The effective hole mass of 10 crystals that contain cadmium is not yet known. One with 0.23 mₑ, within 0.02 mₑ, is wanted. They are calculated one at a time with GLLB-SC in GPAW. All calculations start from structures relaxed with r2SCAN. Earlier calculations provide the band gap of every candidate. The table shows them.

| candidate | band gap (eV) |
|---|---|
| Mg5CdSe4S2 (Cm) | 4.553 |
| CdSe (zinc blende) | 1.383 |
| MgCd2Se2S (P2_1) | 2.883 |
| ZnCdHgS3 (C2) | 1.640 |
| ZnCd3Te2Se2 (P3m1) | 0.819 |
| MgCdHgSe3 (P3m1) | 1.001 |
| MgZn3Cd4Te5Se3 (Pm) | 1.384 |
| Cd5HgS6 (Cm) | 1.835 |
| GaInCdSe4 (I-4) | 2.226 |
| ZnCd2Te2Se (Imm2) | 1.201 |

For crystals that contain cadmium, earlier results link band gap and effective hole mass. A larger band gap usually comes with a larger effective hole mass. The next candidate is chosen on this basis. The first calculation, for Cd5HgS6, gives 0.34 mₑ. This is above the target. A candidate with a smaller band gap is needed, and ZnCd2Te2Se (1.201 eV) is chosen. It gives 0.20 mₑ. Joining the last two results with a straight line gives a target band gap of about 1.337 eV. Next is CdSe, the closest left at 1.383 eV. It gives 0.24 mₑ. Its value meets the target of 0.23 mₑ. This is the crystal that was looked for.